Protocol: selecting one of the crystals that contain tellurium by its density

The question is which of 9 crystals that contain tellurium has a density of 4.3 g/cm³, within 0.1 g/cm³. I calculate the density for one candidate at a time with MACE-MPA-0 in MACE. For every candidate I already have the mean atomic mass:

```
candidate          mean atomic mass (u)
Pb4TeSeS2 (P2/m)                 137.44
ZnCd2TeSe2 (P3m1)                 95.96
NaAlTe2 (I4/mcm)                  76.29
ZrTe2 (Pa-3)                     115.47
TeSe3 (Fmmm)                      91.13
GeSnTe2 (R-3m)                   111.63
DyTlTeSe (R3m)                   143.36
K2Te (Pnma)                       68.60
PbBi2Te4 (I-4m2)                 162.22
```

Guide for the search: among crystals that contain tellurium, earlier results show that a higher mean atomic mass mostly comes with a higher density.

1. I begin with Pb4TeSeS2 and obtain a density of 7.6 g/cm³.
2. Since the result exceeds the target, I choose K2Te, with a lower mean atomic mass of 68.60 u. It yields 2.8 g/cm³.
3. I estimate with a straight line through the last two results that the target lies at a mean atomic mass of about 90.11 u. The nearest remaining candidate, TeSe3 (91.13 u), gives 5.9 g/cm³.
4. Linear estimate from the last two results: the target at a mean atomic mass near 79.50 u. The closest remaining candidate is NaAlTe2, with 76.29 u, and it yields 4.3 g/cm³.

The result is close enough to 4.3 g/cm³, so this crystal is my answer.